Which of 15 crystals that contain iron has a net spin moment per atom of 1.13 μB, within 0.07 μB? We answer this one candidate at a time. Each calculation uses LDA in Quantum ESPRESSO 7.5. Before these calculations, the structures had been relaxed with r2SCAN. Earlier calculations give the density of states near the Fermi level of each candidate. The table lists these values.

```
candidate,structure,DOS within 0.2 eV of the Fermi level (states/eV per atom)
Ba2NbFeO6,P4/mmm,0.262
FeNiPdPt,P2/m,1.022
Fe3CoB4,Pm,0.701
BaSc2FeO6,R-3,0.568
FeTe,NiAs type,1.178
LaFe5,P6/mmm,1.188
BiFeO3,cubic perovskite,0.520
FePdTe2,P-3m1,1.348
Fe2O3,R-3c,1.304
FeCo3,Cu3Au type,1.102
FeO,rock salt,0.674
InFeO3,R3c,0.593
Sr2HfFeO6,Fm-3m,0.374
AlFeO3,R3c,0.341
Sr2NbFeO6,P4/mmm,0.283
```

Among crystals that contain iron, a higher density of states near the Fermi level mostly goes with a larger net spin moment per atom. Earlier results show this. We use it to pick the next candidate. The first calculation is for LaFe5. It yields 1.85 μB. This is too high. So a crystal with a lower density of states near the Fermi level comes next. That is Fe3CoB4, with a density of states near the Fermi level of 0.701 states/eV per atom. It gives 0.43 μB. The linear estimate from the last two results is a density of states near the Fermi level of about 0.941 states/eV per atom. The closest remaining candidate is FeNiPdPt, with 1.022 states/eV per atom. Its result is 1.08 μB. This crystal meets the target of 1.13 μB. The search stops here.